# Which pressure gives Lu (hcp) the wanted Drude plasma energy

The question is at which pressure the Drude plasma energy of Lu (hcp) reaches 4.666 eV, within 0.030 eV. I answered it with PBEsol calculations in GPAW. We can only run the calculations at 0, 2, 4 and 8 GPa.

The first setting is 0 GPa. The result is 4.388 eV. With the first run at the limit of the range giving a value that was too low, every remaining setting lies on one side of it. Next in line was 2 GPa, which gave 4.567 eV. A linear estimate through the last two runs gives about 3.1 GPa. 4 GPa is the nearest setting there, with 4.734 eV. The search ends without a setting inside the tolerance. 2 GPa and 4 GPa are neighbours, and 4.666 eV falls between their results, yet both miss it. 4 GPa comes closest with 4.734 eV. Interpolating linearly between the two gives about 3.2 GPa for 4.666 eV.